In this part we want to find the biaxial strain in the (001) plane at which the volume per atom of Ti2Pd (I4/mmm) reaches 15.48 Å³, within 0.02 Å³. To answer this we ran calculations with PBEsol in the unnamed plane-wave code. The runs were limited to -1.5, -0.75, 0, +0.75 and +1.5 %, so no other settings were available to us.

The first run, at 0 %, gives 15.55 Å³. Since stretching a crystal usually gives it more volume and our value was too high, it made sense to try -0.75 % next. That run gave 15.48 Å³. This meets the target of 15.48 Å³ within the tolerance, which ends the search.